I wanted to find the biaxial strain in the (100) plane at which the effective hole mass of ScAl3O6 (Cm) reaches 2.568 mₑ, within 0.030 mₑ, using PBE calculations in VASP 6.6.1. I can only run calculations at the following settings: -0.5, 0, +0.5 and +1 %.

The first run, at 0 %, gave 2.442 mₑ. The value is below the target. To find the direction, I tried +0.5 %, which gave 2.507 mₑ.

A straight line through the last two runs reaches the target at about +0.97 %. The nearest available setting is +1 %, which gave 2.646 mₑ. This search stops without a setting that meets the tolerance. The target of 2.568 mₑ falls between the results of the adjacent settings +0.5 % and +1 %, and neither is close enough. The best available is +0.5 %, which gave 2.507 mₑ. A linear estimate between them places the target at about +0.72 %.